Goal: among 8 crystals of space group P3m1 that contain arsenic, one with a density of 4.150 g/cm³, within 0.030 g/cm³. The density is calculated per candidate with LDA in GPAW.

The mean atomic mass of every candidate is already known and is listed below.

```
candidate  mean atomic mass (u)
AlInAsP                    61.9
Al3AsP2                    36.3
B2AsN                      27.6
Ga3AsP2                    57.7
In3AsP2                    80.2
AlGaSbAs                   73.3
Al2GaAs3                   58.1
Ga3AlAs4                   67.0
```

Earlier results for crystals of space group P3m1 that contain arsenic show that those with a higher mean atomic mass mostly have a higher density. This guides the choice of the next candidate.

We start with Al3AsP2 and obtain a density of 2.894 g/cm³. The value is too low. Ga3AlAs4, with a higher mean atomic mass of 67.0 u, comes next and gives 4.980 g/cm³. A straight line through the last two results puts the target at a mean atomic mass of about 54.8 u. Of those left, Ga3AsP2 comes nearest (57.7 u), and it gives 4.605 g/cm³. The search ends without a match. Based on the results so far and the search rule, the wanted crystal should have a mean atomic mass between 36.3 u and 57.7 u, but none of the untried candidates falls in that range. The closest result came from Ga3AsP2, with 4.605 g/cm³.